**Dependence of the density of SnSe2 (CdI2 type) on the share of Se replaced by Te**

This section determines the share of Se replaced by Te that brings the density of SnSe2 (CdI2 type) to 5.78 g/cm³, to within 0.03 g/cm³, using rVV10 as implemented in the unnamed code. Calculations are available only at the settings 0, 16.7, 50, 83.3 and 100 %.

The search begins at 0 %, where the result is 5.67 g/cm³.

The result of the first run, made at an end of the range, is too low. Only settings on one side are left, and 16.7 % comes next, giving 5.79 g/cm³.

That result is within the tolerance, and the search is complete after two runs.